**The ionisation energy of sheets that contain cadmium: a search for a target value**

The question is this. Which of 15 sheets that contain cadmium has an ionisation energy of 5.73 eV, within 0.09 eV? The ionisation energy is calculated for one candidate at a time, with PBEsol in VASP 6.6.1.

Each candidate's band gap is available from earlier calculations. These values appear in the table that follows.

```
candidate   band gap (eV)
TiCdBr6              1.45
CaCdCl4              4.13
MgCdI4               2.29
CdAsO3               1.05
MnCdBr2Cl2           1.80
ZnCdCl4              4.12
MgCdBr4              3.43
CdBi2Se4             0.72
CdGeBr4Cl2           1.85
MnCdBr4              1.57
TiCdBr3Cl3           1.65
CdF2                 3.82
CdNi2Br6             0.81
CdBi2Te4             0.80
CdBiClO2             3.20
```

We draw on earlier results for sheets that contain cadmium. In these, a larger band gap usually comes with a higher ionisation energy. The search is guided accordingly. The search starts with CdF2, which gives 8.76 eV. This is too high. The next candidate should have a smaller band gap. We take CdBi2Se4, with a band gap of 0.72 eV. It gives 5.75 eV. This crystal meets the requirement, and the search ends.